Target: a strain normal to the plane of 1.207 % for Ba2TiSnO6 (P4/mmm), to within 0.200 %. Variable: biaxial strain in the (110) plane. Calculations: MACE-MPA-0, MACE 0.3.16. Calculations are available only at -2, -1, +1 and +2 %.

The first run, at -2 %, gives 1.530 %. The result is too high. The next setting, +1 %, was taken on the side indicated by the fact that a crystal that is stretched in a plane usually gets thinner across it. It gave -0.695 %. Since the results at -2 % and +1 % bracket the target, -1 % is tried next and gives 0.741 %. No setting meets the tolerance. The neighbouring settings -2 % and -1 % bracket the target 1.207 %, but neither result is close enough. The closest is -2 %, with 1.530 %. Linear interpolation between the two results reaches the target at about -1.6 %.